### Zn4TeSe2S (Cm): adjusting strain along [010] under uniaxial stress to reach a prescribed transverse strain

The aim is to find the strain along [010] under uniaxial stress at which the transverse strain of Zn4TeSe2S (Cm) reaches 0.69 %, within 0.07 %. This is determined by a series of r2SCAN calculations in VASP. Calculations are available only at the following settings: -2.4, -1.2, +1.2 and +2.4 %.

A first calculation is made at +2.4 % and returns -0.69 %.

So far the value is too low. It is known that a crystal that is stretched in one direction usually shrinks across it. The search therefore moves to -1.2 %, and the result is 0.33 %.

A linear estimate from the two latest runs gives approximately -2.5 %. The nearest available setting is -2.4 %, where the result is 0.66 %.

This is within the tolerance around the target, and no further runs are needed. The search required three runs in total.

The runs described above are listed below in the order in which they were carried out.

```
strain (%)	transverse strain (%)
2.4	-0.69
-1.2	0.33
-2.4	0.66
```